The aim is to find the biaxial strain in the (010) plane at which the minimum direct gap of SiO2 (C222_1) reaches 7.35 eV, within 0.01 eV. This is determined by calculations with HSE06 in VASP. The runs are restricted to the settings 0, +0.8, +1.6 and +2.4 %.

The first setting tested was 0 %, giving 7.42 eV.

A value that was too high was obtained with the first run, which used an extreme setting. Settings on one side only are left to be tried. +1.6 % was run next and yielded 7.35 eV.

The required value of 7.35 eV is reproduced within the tolerance. No further settings were tried.